### Determination of the pressure that yields a prescribed volume per atom in TaPtSe4 (P2/m)

Calculations with r2SCAN+D3(BJ) in VASP are used to find the pressure for which TaPtSe4 (P2/m) attains a volume per atom of 21.6 Å³, to within 0.1 Å³. The settings considered here are restricted to 0, 0.5, 1 and 2 GPa.

An initial run is made at 0 GPa and results in 22.7 Å³. It is known that pressure lowers the volume per atom. With the current value too high, the calculation was therefore repeated at 0.5 GPa, which yielded 22.4 Å³.

From a straight line through the two most recent results, the target is expected at about 1.83 GPa. The run is made at 2 GPa, the nearest available setting, and gives 21.6 Å³. The result is therefore sufficiently close to the target of 21.6 Å³, and no further runs were needed.